**Screening crystals of four elements by mean nearest-neighbour distance**

The search covers 12 crystals of four elements and looks for a mean nearest-neighbour distance of 2.5702 Å ± 0.0200 Å. Each candidate gets its own PBE+D3(BJ) calculation in VASP 6.6.1. The mean atomic mass of each candidate, known beforehand, appears below.

```
candidate	structure	mean atomic mass (u)
Zr3TiSe4S4	P3m1	63.8
Al4Ga2Sb3P3	Pm	58.8
TaWSn2S8	Pmm2	71.6
Bi4BrCl3O4	I4mm	90.5
BaPbPI	Pmm2	125.6
NbW2MoSe8	Imm2	99.0
ReWMo2S8	Pm	68.2
Ca2H2BrCl	P4mm	32.9
TiSiN2F2	Cmmm	23.7
ZrSnTeSe3	P2_1/m	95.7
VBrClO	Imm2	45.6
Zr2VSe4S2	C2/m	68.2
```

Earlier results for crystals of four elements show a trend: the mean atomic masses and mean nearest-neighbour distances mostly rise together. This trend steers the choice of the next candidate. For ZrSnTeSe3, the first candidate, the calculation gives 2.7159 Å. The value is too high. Next comes TaWSn2S8, with a lower mean atomic mass of 71.6 u, and it gives 2.4708 Å. A straight line through the last two results puts the target at a mean atomic mass of about 81.4 u. Of the remaining candidates, Bi4BrCl3O4 comes closest (90.5 u) and gives 2.5852 Å. The result matches the target of 2.5702 Å within the tolerance. This is the crystal the search looks for.